### Which of the crystals that contain aluminium has the wanted density

There are 13 crystals that contain aluminium to choose from. We want one whose density is 2.16 g/cm³, within 0.10 g/cm³, and we calculate one candidate at a time with PBE+D3(BJ) in VASP. The mean atomic mass of every candidate is known beforehand and is shown below.

| candidate | mean atomic mass (u) |
|---|---|
| ScAlTeSe2 (R3m) | 71 |
| AlAuNCl (R3m) | 68 |
| AlB2Sb3 (P3m1) | 69 |
| Al2GaBN4 (Cm) | 24 |
| AlB4P5 (Fmm2) | 23 |
| Al3InAs2P2 (C2) | 51 |
| Al2Ga3InN6 (P31m) | 38 |
| Al2In4Se3S3 (Cm) | 71 |
| AlTlAs2 (P4/mmm) | 95 |
| Al2AsP (R3m) | 40 |
| ScAlO3 (R3m) | 24 |
| Al4AsPN2 (Imm2) | 30 |
| AlGaBAs3 (P6_3mc) | 55 |

Earlier results for crystals that contain aluminium show that those with a higher mean atomic mass mostly have a higher density. We use this to guide the choice. The search opens with ScAlTeSe2, whose density turns out to be 4.93 g/cm³. The value is above the target. We therefore choose Al4AsPN2, which has a lower mean atomic mass of 30 u, and obtain 2.63 g/cm³. We are above the target, so the next crystal should have a lower mean atomic mass. AlB4P5 fits, with 23 u, and gives 2.18 g/cm³. We are now within the tolerance, so this is the crystal the search was meant to find.